This workflow searches for the biaxial strain in the (100) plane that brings the volume per atom of CuRh2Se4 (spinel) to 19.950 Å³ (tolerance 0.020 Å³). Each run is a MACE-MPA-0 calculation in MACE. Calculations can be carried out only at -2.25, -1.5, -0.75 and 0 %, so any answer is restricted to these settings.

The search begins with a run at 0 %. The result is 20.227 Å³. At this point the result is too high. It is known that stretching a crystal usually gives it more volume, so the search moves to -1.5 %, obtaining 19.945 Å³. As this falls within the tolerance, the search is complete after two runs. Interpolated between runs, the exact value of 19.950 Å³ corresponds to about -1.473 %.